**Tuning the lattice parameter a of SiGe4Pb3 (P-43m) by share of Pb replaced by Ta**

The question is at which share of Pb replaced by Ta the lattice parameter a of SiGe4Pb3 (P-43m) reaches 5.985 Å, within 0.020 Å. We answer it with PET-OMat-S calculations in UPET. Only the settings 0, 33.3, 66.7 and 100 % can be used here, so any value in between has to be judged from these runs.

The first run, at 0 %, gives 6.232 Å.

Starting from an extreme setting, the first result was too high. Settings on that side are exhausted by definition, so we move inward to 66.7 %. The result there is 5.982 Å.

That result is close enough to the target, and the search ends.

An interpolation between the runs places an exact 5.985 Å at about 65.9 %.